**Search over biaxial strain in the (0001) plane for the band gap of AlN (wurtzite)**

The aim was a band gap of 5.766 eV for AlN (wurtzite), with a tolerance of 0.020 eV, reached by varying the biaxial strain in the (0001) plane. All runs were done in VASP 6.6.1 at the G0W0@PBE level. The calculations used structures previously relaxed with PBEsol. Runs were available for -1, 0, +1 and +2 %, and only for these.

The search began at +1 %, which gave 5.716 eV.
A second run was made at -1 %, because the value was too low and one run did not show the direction. This run gave 5.988 eV.
Since the results at -1 % and +1 % bracketed the target, the next run was at 0 %, which lies between them. The result was 5.771 eV.
The result lay within the tolerance of the target, so no further runs were made.